## Among crystals that contain sulfur: a crystal with a specified effective electron mass

One candidate at a time, the effective electron mass of 14 crystals that contain sulfur is calculated with rVV10 in Quantum ESPRESSO until one comes to 0.673 mₑ within 0.020 mₑ.

The table sets out the minimum direct gap of every candidate, as known from earlier calculations.

```
candidate    structure  minimum direct gap (eV)
CS2             rutile                     2.63
Sc2Ge2Se2S3       P3m1                     0.99
SnBiSbS4           R3m                     0.48
Mo2Se3S          P-3m1                     1.28
Sn4TeSeS2           Pm                     0.73
Al4TeSeS2         P3m1                     1.02
WS2           P6_3/mmc                     1.69
HgPbS2            P3m1                     0.73
ZrHf3S8          P-3m1                     1.45
GeBi2Sb2S7        P3m1                     0.49
MgSnS2          P4/nmm                     1.14
MoS2          P6_3/mmc                     1.55
Hf3SnS8          P-3m1                     1.62
Pb4TeSeS2           Pm                     0.43
```

The choice is guided by earlier results for crystals that contain sulfur: where the minimum direct gap is larger, the effective electron mass is mostly larger too.

A first calculation, for Pb4TeSeS2, gives 0.260 mₑ. The result falls short, so a larger minimum direct gap is tried: ZrHf3S8, at 1.45 eV, gives 0.713 mₑ. Drawing a straight line through the last two points gives a minimum direct gap of roughly 1.36 eV. Nearest among the rest is Mo2Se3S (1.28 eV), yielding 0.680 mₑ. The search ends with this crystal, which meets the target after three runs.